# Tuning the volume per atom of SrSnO3 (I4/mcm) by pressure

To find the pressure at which SrSnO3 (I4/mcm) has a volume per atom of 12.79 Å³ within 0.02 Å³, runs at several settings are calculated with HSE06 in VASP. Calculations are available only at 0, 1.5, 3 and 6 GPa.

The calculation at 0 GPa, the first in the series, gives 13.22 Å³. The value found up to this point is too high. Pressure lowers the volume per atom, so the search moves to 1.5 GPa, where the result is 13.10 Å³. The last two runs, joined by a straight line, point to about 5.4 GPa. The nearest setting on offer is 6 GPa. It gives 12.78 Å³. That is close enough to the target of 12.79 Å³, and the search stops here.